### Finding the shear strain between [001] and [100] that gives InCuSe2 (I-42d) a set band gap

Question: at which shear strain between [001] and [100] does the band gap of InCuSe2 (I-42d) reach 0.654 eV, within 0.006 eV? Answered with HSE06 calculations in VASP. The calculations used structures previously relaxed with r2SCAN. Runs are limited to 0, +1.8, +3.6 and +5.4 %.

At +3.6 % the calculation gives 0.701 eV. Too high. One run does not show which way to go, so a second run is made at 0 %: 0.773 eV. From a linear estimate, the target lies at about +5.9 %. Running the nearest setting, +5.4 %: 0.653 eV. This meets the target within the tolerance, and no further runs are needed.